The aim is to find the biaxial strain in the (10-10) plane at which MgO (wurtzite) has an in-plane stress of -1.39 GPa (tolerance 0.30 GPa). Calculations were run with r2SCAN+D3(BJ) in VASP 6.6.1. The available settings are limited to -2, -1, +1 and +2 %.

Starting at +2 %, the value obtained is 3.08 GPa. The value so far is too high. Since more stretching needs more tensile stress, the next run used -1 %, which gave -1.42 GPa. As this is close enough to the target of -1.39 GPa, no further runs were needed.